Calculations at the r2SCAN level in the unnamed plane-wave code are used here to find, one by one, which of 11 crystals that contain gallium has a transverse speed of sound of 3.812 km/s, within 0.070 km/s. Each candidate's mean nearest-neighbour distance, taken from earlier calculations, appears in the following table.

```
candidate,structure,mean nearest-neighbour distance (Å)
Ga2InAs3,P6_3mc,2.4857
MgGaInSe4,R3m,2.5237
Ga2Ag2TeSe3,Fmm2,2.5148
ScGaSiGeO7,P1,1.7412
Gd3GaO6,R3,2.0983
Al2GaIn3N6,P31m,1.9584
Al2GaInSb4,P-4m2,2.6935
AlGa2In3N6,P31m,1.9675
AlGaIn2O6,R3,1.9741
AlGaSbP,P222_1,2.4705
GaAs,zinc blende,2.4538
```

For crystals that contain gallium, earlier results indicate that transverse speed of sound mostly falls where mean nearest-neighbour distance is larger. The search uses this to pick candidates.

The first candidate is GaAs, with a transverse speed of sound of 3.006 km/s. Too low. Next is Gd3GaO6, whose mean nearest-neighbour distance of 2.0983 Å is smaller, with a result of 2.699 km/s. That is further from the target than before, so the mean nearest-neighbour distance of Gd3GaO6 did not predict it well. The search continues. Since the result is too low, ScGaSiGeO7 is chosen next for its smaller mean nearest-neighbour distance of 1.7412 Å, and it gives 3.830 km/s. The search is complete after three runs, since this crystal meets the target.